The target is a strain normal to the plane of -0.421 % for Mg2Zn2Se3S (P3m1), with a tolerance of 0.080 %. The biaxial strain in the (0001) plane is varied between runs, each calculated with PBEsol in VASP 6.6.1. At settings other than -1, -0.5, +0.5 and +1 %, no runs could be done.

The search begins at +1 %, where the result is -0.777 %. The current result is too low, and a crystal that is stretched in a plane usually gets thinner across it. This fixes the side on which the next setting is chosen. At -0.5 % the calculation gives 0.390 %. A straight line through the last two runs reaches the target at about +0.54 %. The nearest available setting is +0.5 %, which gives -0.389 %. The deviation from the target is now within the tolerance, and the search is concluded.